Question: which of 13 crystals of space group I-4m2 has an elastic constant C13 of 33.86 GPa, within 4.00 GPa? The elastic constant C13 is calculated one candidate at a time with PBE in CP2K 2026.2.

The table lists the formation energy of each candidate, taken from earlier calculations.

```json
[
  {"candidate": "In3Sb2As", "formation energy (eV/atom)": -0.159},
  {"candidate": "ZrHfO4", "formation energy (eV/atom)": -3.505},
  {"candidate": "MgScS2I", "formation energy (eV/atom)": -1.354},
  {"candidate": "AlB2AsP2", "formation energy (eV/atom)": -0.191},
  {"candidate": "LaTaSiGeO8", "formation energy (eV/atom)": -2.476},
  {"candidate": "AlIn2AsP2", "formation energy (eV/atom)": -0.353},
  {"candidate": "Al3SbAs2", "formation energy (eV/atom)": -0.369},
  {"candidate": "Zn3Se2S", "formation energy (eV/atom)": -0.759},
  {"candidate": "Al2InAs2N", "formation energy (eV/atom)": -0.314},
  {"candidate": "Y2TeSe2", "formation energy (eV/atom)": -1.529},
  {"candidate": "SnSiO4", "formation energy (eV/atom)": -1.783},
  {"candidate": "AlGa2AsP2", "formation energy (eV/atom)": -0.482},
  {"candidate": "SiGeO4", "formation energy (eV/atom)": -1.931}
]
```

The choice of candidates follows a trend seen earlier for crystals of space group I-4m2. Those with a higher formation energy mostly have a lower elastic constant C13.

First candidate: SiGeO4, elastic constant C13 130.06 GPa. To bring the value down, AlB2AsP2 is chosen for its higher formation energy (−0.191 eV/atom). Result: 65.22 GPa. The result is too high. Moving to a higher formation energy, In3Sb2As at −0.159 eV/atom gives 30.54 GPa. This crystal matches the target within the tolerance, which ends the search after three runs.